## Sheets that contain bromine: a search by ionisation energy

Goal: an ionisation energy of 4.86 eV, within 0.08 eV. Candidates: 11 sheets that contain bromine. Method: rev-vdW-DF2 in Quantum ESPRESSO 7.5, one candidate per run. Earlier calculations provide the band gap. The table shows it for each candidate.

| candidate | form | band gap (eV) |
|---|---|---|
| Ge2PBr | single layer | 1.212 |
| PbBrF | single layer | 2.977 |
| CdPbBr4 | 2 layers | 2.689 |
| InBr3 | single layer | 2.801 |
| Ge2BrN | 2 layers | 1.003 |
| CdBr2 | turned 180°, Br over Br | 2.965 |
| SnPbBr4 | single layer | 2.244 |
| La2GeBr2 | 2 layers | 0.390 |
| GePbPBr | 2 layers | 0.608 |
| PbBr2 | single layer | 2.755 |
| GaSBr | single layer | 1.361 |

Among sheets that contain bromine, earlier results link band gap and ionisation energy. A larger band gap mostly means a higher ionisation energy. We pick candidates on that basis.

First candidate: GaSBr. Result: 6.54 eV.

This is too high, so we need a smaller band gap. GePbPBr has 0.608 eV. Its result is 5.40 eV.

Above the target. The next candidate, La2GeBr2, has a smaller band gap of 0.390 eV. It gives 4.88 eV.

This crystal matches the target. The search ends.